## Bi4Te3 (C2/m): adjusting share of Bi replaced by As to reach a set lattice parameter a

This search aimed to find the share of Bi replaced by As that brings the lattice parameter a of Bi4Te3 (C2/m) to 7.03 Å, within 0.04 Å. All runs used PET-OMat-S+D3(BJ) in UPET 0.3.1. Runs were only possible at 0, 37.5, 62.5, 75 and 100 %.

A first run was made at 62.5 % and gave 7.18 Å. The value was above the target. Since the direction was not yet known, we tried 75 % next and got 7.12 Å.

Following a straight line through the last two points, the target should be reached near 94 %. We used 100 %, the nearest available setting, and obtained 6.91 Å. We found no setting that hit 7.03 Å within the tolerance. The neighbouring settings 75 % and 100 % fell on either side of it, and the closer result came from 75 %, at 7.12 Å. A straight line through both results crossed the target near 86 %.